Density of states near the Fermi level across films that contain lanthanum: looking for a match to the target

This entry follows a search among 13 films that contain lanthanum for a density of states near the Fermi level of 1.1 states/eV per atom, to within 0.1 states/eV per atom. Each candidate was calculated in turn with PBEsol in Quantum ESPRESSO. The table lists the mean nearest-neighbour distance of the candidates, as obtained in earlier calculations.

```
candidate          crystal structure                     film  mean nearest-neighbour distance (Å)
LaAl4Co(001)                    Pmma                   20.8 Å                                2.538
LaRu3SiSb(11-20)               P-6m2                    8.6 Å                                2.574
LaNi2As2(100)                 P4/nmm                    8.4 Å                                2.454
Ca3La2(110)                        –  10 Å, La at the surface                                3.750
LaY(0001)                          –  11 Å, La at the surface                                3.504
La3YSi4(001)                       –   12 Å, Y at the surface                                2.754
LaSe(110)                  rock salt                   10.6 Å                                2.953
LaNi2Ge2(100)                 I4/mmm                    6.2 Å                                2.455
La3Mg(111)                Cu3Au type                   11.6 Å                                3.433
LaCd(110)                          –  11 Å, Cd at the surface                                3.269
La5Al3Ga2Ge5(110)                  –   8 Å, Ga at the surface                                2.676
LaAlGe(110)                        –   8 Å, Al at the surface                                2.688
La2Y(10-10)                        –   10 Å, Y at the surface                                3.463
```

Earlier data on films that contain lanthanum point the way here. Those with a larger mean nearest-neighbour distance mostly show a higher density of states near the Fermi level.

A first calculation for Ca3La2(110) yields a density of states near the Fermi level of 2.3 states/eV per atom. Too high, so we looked for a smaller mean nearest-neighbour distance. The choice is La3YSi4(001), whose mean nearest-neighbour distance is 2.754 Å, and the result is 0.9 states/eV per atom. Drawing a straight line through the two most recent results gives a mean nearest-neighbour distance of roughly 2.896 Å. Among those left, LaSe(110) (2.953 Å) is nearest, and its result is 0.7 states/eV per atom. Contrary to the rule of thumb, LaSe(110) took the value further from the target. The mean nearest-neighbour distance is evidently not the only factor, so the search carries on. Since the value is too low, the next candidate should have a larger mean nearest-neighbour distance. That is LaCd(110), at 3.269 Å, and it yields 1.1 states/eV per atom. The search is finished: this is the crystal that was sought, found after four runs.